A search over biaxial strain in the (001) plane for a target product of resistivity and mean free path of Hf2Pd (I4/mmm)

Using PBEsol in Quantum ESPRESSO 7.5, we look for the biaxial strain in the (001) plane at which the product of resistivity and mean free path of Hf2Pd (I4/mmm) comes to 11.946 ×10⁻¹⁶ Ω m², with a tolerance of 0.020 ×10⁻¹⁶ Ω m². Our runs are limited to the settings -1, -0.5, 0, +0.5 and +1 %.

We begin with a run at 0 %, which gives 12.132 ×10⁻¹⁶ Ω m².

We are above the target but cannot yet tell which way to go, so we run at +1 % as well. This gives 12.343 ×10⁻¹⁶ Ω m².

A linear estimate from the last two points puts the target at about -0.88 %. The closest setting available is -1 %, and it yields 11.940 ×10⁻¹⁶ Ω m².

The run at -1 % gives 11.940 ×10⁻¹⁶ Ω m² and so meets the target. In all, we make three runs.